# Finding a crystal with a given ionisation energy among single layers

The candidates are 8 single layers. The goal is an ionisation energy of 4.548 eV, within 0.070 eV. We calculate the ionisation energy of one candidate after another, with WC in GPAW 26.7.0. Relaxation of the structures was done earlier, with PBEsol. Each candidate has a known band gap from earlier calculations. See the table.

| candidate | band gap (eV) |
|---|---|
| Ge4SeS3 | 1.1 |
| Ga2SeS | 2.2 |
| Ge2SeS | 1.1 |
| MnCdBr2Cl2 | 2.0 |
| MnCdBr4 | 1.8 |
| In2SeS | 1.7 |
| MnCdCl4 | 2.1 |
| GeSe | 0.8 |

Earlier results for single layers help here. In these, the ionisation energy is mostly higher when the band gap is larger. Start with In2SeS. The result is 6.165 eV. Too high. Next is GeSe, whose band gap is smaller (0.8 eV). The result is 4.376 eV. This is too low, so we need a larger band gap. Ge4SeS3 has 1.1 eV. Its result is 4.603 eV. This crystal fits. The search stops here.